## Finding the biaxial strain in the (10-10) plane that gives Si4GeSnC4 (P3m1) a chosen density of states near the Fermi level

For Si4GeSnC4 (P3m1), the density of states near the Fermi level is to be brought to 0.217 states/eV per atom within 0.008 states/eV per atom by choosing the biaxial strain in the (10-10) plane. Runs use GFN1-xTB in tblite. The choice is restricted to -2, -1, 0, +1 and +2 %.

The first run, at 0 %, gives 0.084 states/eV per atom. This falls short, but a single run gives no direction. A second run, at -2 %, gives 0.049 states/eV per atom. Further from the target than before. Reversing direction, the run at +1 % gives 0.176 states/eV per atom. A straight line through the two latest points meets the target at roughly +2.0 %. Next is +2 %, the nearest available, giving 0.215 states/eV per atom. That is within the tolerance, so the search ends here.

Summary of every run, earliest first.

```
strain (%)  DOS within 0.2 eV of the Fermi level (states/eV per atom)
0                                                               0.084
-2                                                              0.049
1                                                               0.176
2                                                               0.215
```